Here I determine the biaxial strain in the (001) plane at which ZrNbPb2O6 (P4/mmm) reaches a mean nearest-neighbour distance of 2.199 Å, within 0.001 Å, by calculation with r2SCAN in the unnamed code. Only the following settings can be computed: -1, 0, +1 and +2 %.

At 0 % I obtain 2.210 Å.
With the value too high, I use the fact that stretching a crystal usually moves its atoms apart and pick −1 % next. This gives 2.199 Å.
I am now within the tolerance of the target and stop after two runs.